A target elastic constant C11 among crystals that contain indium

We search 9 crystals that contain indium for an elastic constant C11 of 140 GPa, within 5 GPa. Candidates are calculated one by one with MACE-MPA-0 in MACE 0.3.16. From earlier calculations, the candidates have these formation energies:

| candidate | structure | formation energy (eV/atom) |
|---|---|---|
| InBN2 | R3m | 0.14 |
| Al2Ga3InSb6 | P3m1 | -0.15 |
| GaIn2SbAs2 | I-4m2 | -0.20 |
| Sc2GaInS6 | P-6m2 | -1.09 |
| Sc2Al2InN5 | R-3m | -1.13 |
| InNi2Ag | P-6m2 | 0.08 |
| Ga2InSbAs2 | I-4m2 | -0.23 |
| GaInSb2 | P4/mmm | 0.05 |
| ScInBi2O6 | R-3 | -2.00 |

A guide for crystals that contain indium: when the formation energy is higher, the elastic constant C11 is mostly lower. Earlier results show this.

The first candidate is InBN2. Its elastic constant C11 comes out as 28 GPa. That is too low. So we take a crystal with a lower formation energy: Ga2InSbAs2, at -0.23 eV/atom. It gives 89 GPa. Since the value is too low, the next candidate has a lower formation energy. That is Sc2GaInS6, with -1.09 eV/atom. Its result is 102 GPa. The result falls short of the target, so a lower formation energy is needed. Sc2Al2InN5 has -1.13 eV/atom and gives 395 GPa. This search found nothing. The target was 140 GPa. Read with the search rule, the results so far put the formation energy of the wanted crystal between -1.13 eV/atom and -1.09 eV/atom. No remaining candidate has a formation energy in that range. The nearest result was 102 GPa, for Sc2GaInS6.